I am looking for a crystal among 10 crystals of space group C2 whose density is 3.19 g/cm³, within 0.10 g/cm³. Each candidate is calculated in turn with SevenNet-l3i5+D3(BJ) in SevenNet.

For all candidates the mean atomic mass is known in advance:

```
candidate	mean atomic mass (u)
Sc2TaNbGe4O16	38
TiGe2O6	32
ZnCu2SnSeS3	61
ScAlSi2O7	22
In2Cu2Se3S	78
Si3GeO8	24
Ti2GeO6	29
ZrSi2O6	27
Si2GePbO8	39
TiC3O8	18
```

Earlier results for crystals of space group C2 show that those with a higher mean atomic mass mostly have a higher density. This guides the choice of the next candidate.

1. The calculation for In2Cu2Se3S, the first candidate, gives 5.53 g/cm³.
2. Above target. The next choice is Si2GePbO8, with a lower mean atomic mass of 39 u, giving 4.31 g/cm³.
3. The result is above the target. I turn to a crystal with a lower mean atomic mass, ScAlSi2O7 (22 u), which gives 3.44 g/cm³.
4. That is too high, so the next candidate should have a lower mean atomic mass: TiC3O8, with 18 u. It gives 3.22 g/cm³.

The search is complete after four runs, since this crystal is the one that was looked for.